The biaxial strain in the (10-10) plane at which Si4SnC5 (R3m) reaches a given mean nearest-neighbour distance

At what biaxial strain in the (10-10) plane does the mean nearest-neighbour distance of Si4SnC5 (R3m) come to 1.9282 Å, within 0.0020 Å? This is answered by calculations with GFN1-xTB, carried out in tblite. The settings covered by the runs are -1, 0, +1 and +2 %. No other settings can be checked with this data.

A first run is made at 0 %. It gives 1.9322 Å. Because stretching a crystal usually moves its atoms apart, a value that is too high tells us which side to search next. The next setting is −1 %, with a result of 1.9213 Å. No setting meets the tolerance. The target of 1.9282 Å lies between the results for −1 % and 0 %, which are neighbouring settings, but neither result is close enough. The closest is 0 %, with 1.9322 Å. A straight line between the two results reaches 1.9282 Å at about −0.4 %.